**Screening crystals of space group Immm that contain oxygen by density**

A density of 5.0 g/cm³, within 0.2 g/cm³, is wanted from one of 11 crystals of space group Immm that contain oxygen. Calculations with PBEsol in the unnamed code test the candidates one after another.

As a guide, here is the known mean atomic mass of every candidate.

<table>
<tr><th>candidate</th><th>mean atomic mass (u)</th></tr>
<tr><td>Y2TaAs3O</td><td>86</td></tr>
<tr><td>Hf2SnO6</td><td>64</td></tr>
<tr><td>Sr2NiTeO6</td><td>46</td></tr>
<tr><td>W3SnO8</td><td>67</td></tr>
<tr><td>Li2NiO2</td><td>21</td></tr>
<tr><td>Y2TaN3O</td><td>60</td></tr>
<tr><td>Ti3SnO8</td><td>33</td></tr>
<tr><td>Y2TaP3O</td><td>67</td></tr>
<tr><td>ZrTiSi2O8</td><td>27</td></tr>
<tr><td>La2TaN3O</td><td>74</td></tr>
<tr><td>Hf3TiO8</td><td>59</td></tr>
</table>

Earlier results on crystals of space group Immm that contain oxygen show mean atomic mass and density rising together in most cases. So a higher mean atomic mass points to a higher density.

The first candidate is Hf2SnO6. Its density comes out as 9.8 g/cm³. The result exceeds the target, so a lower mean atomic mass is needed. Li2NiO2 has 21 u and gives 3.8 g/cm³. The result falls short of the target, so a higher mean atomic mass is needed. Ti3SnO8 has 33 u and gives 5.0 g/cm³. This is the crystal we looked for.